We look for a crystal among 11 crystals of space group R3m whose transverse speed of sound is 4.340 km/s, to within 0.060 km/s. Each candidate is calculated in turn, using PET-OMAD-S in UPET 0.3.1. The table below gives the mean nearest-neighbour distance of each candidate, taken from earlier calculations.

| candidate | mean nearest-neighbour distance (Å) |
|---|---|
| ScVNO | 2.09 |
| AlCdPS | 2.36 |
| VGe2Sb | 2.57 |
| Sc3GaInN5 | 2.21 |
| Al4GaP5 | 2.36 |
| Ti2NbN2 | 2.10 |
| TiVMoC2 | 2.08 |
| ZrMoCN | 2.20 |
| ZnSiN2 | 1.78 |
| Al3BAs4 | 2.31 |
| AlBSbN | 1.84 |

Within crystals of space group R3m, the mean nearest-neighbour distances and transverse speeds of sound from earlier results mostly move in opposite directions. A larger mean nearest-neighbour distance thus points to a lower transverse speed of sound. This guides which candidate is tried next.

The first candidate is AlCdPS. Its transverse speed of sound comes out as 2.795 km/s. The value is below the target. The next candidate needs a smaller mean nearest-neighbour distance. ZnSiN2 has 1.78 Å and gives 4.358 km/s. This matches the target of 4.340 km/s within the tolerance. It is the crystal that was sought.